## Which pressure gives AlRh (CsCl type) the wanted Fermi velocity

The task was to set the pressure so that AlRh (CsCl type) had a Fermi velocity of 5.58 ×10⁵ m/s, within 0.01 ×10⁵ m/s. Calculations with rev-vdW-DF2 in CP2K answered it. The answer had to come from runs at 0, 1.5, 3, 4.5 and 6 GPa. Those were the only settings allowed.

We started at 0 GPa. The result was 5.46 ×10⁵ m/s. The first run had used the setting at one end of the range. Its result was too low. Only settings on one side were left. The next was 1.5 GPa. It gave 5.53 ×10⁵ m/s. A straight line through the last two runs reached the target at about 2.6 GPa. The nearest available setting was 3 GPa. It gave 5.59 ×10⁵ m/s. That met the tolerance. The search was over after three runs.

All runs described above are collected here, in the order in which they were done.

\begin{tabular}{lr}
\hline
pressure (GPa) & mean Fermi velocity (×10⁵ m/s) \\
\hline
0 & 5.46 \\
1.5 & 5.53 \\
3 & 5.59 \\
\hline
\end{tabular}